**Screening crystals that contain hafnium by maximum zone-centre phonon frequency without LO shift**

Our goal is a maximum zone-centre phonon frequency without LO shift of 616.12 cm⁻¹, within 20.00 cm⁻¹, among 12 crystals that contain hafnium. We run MACE-MPA-0 in MACE on one candidate at a time.

We start from the mean nearest-neighbour distance of each candidate, which earlier calculations provide. The table shows the values.

```
candidate	mean nearest-neighbour distance (Å)
Sr3HfTi2O9 (P4/mmm)	2.1425
ZrHfSn2O6 (Fm-3m)	2.2454
Zr2HfVS8 (C2/m)	2.4767
HfSi2SnO8 (Imm2)	1.8211
Hf2NbCr2N5 (R3m)	2.1570
MgHf4Al6Au (C2/m)	2.7924
Zr2HfTaN4 (P4mm)	2.2290
ZrHfGe2O6 (Amm2)	1.9748
HfMoCN (R3m)	2.2113
Zr2HfO6 (P-3m1)	2.2083
HfMoSi4 (F222)	2.5985
HfTa2C3 (P-3m1)	2.2494
```

Earlier results for crystals that contain hafnium show that those with a larger mean nearest-neighbour distance mostly have a lower maximum zone-centre phonon frequency without LO shift. We use this to guide the choice.

We start with HfMoSi4, which gives 340.78 cm⁻¹. The value is below the target, so we go to a smaller mean nearest-neighbour distance. Zr2HfO6, with 2.2083 Å, gives 629.64 cm⁻¹. This is the one we were looking for, found after two runs.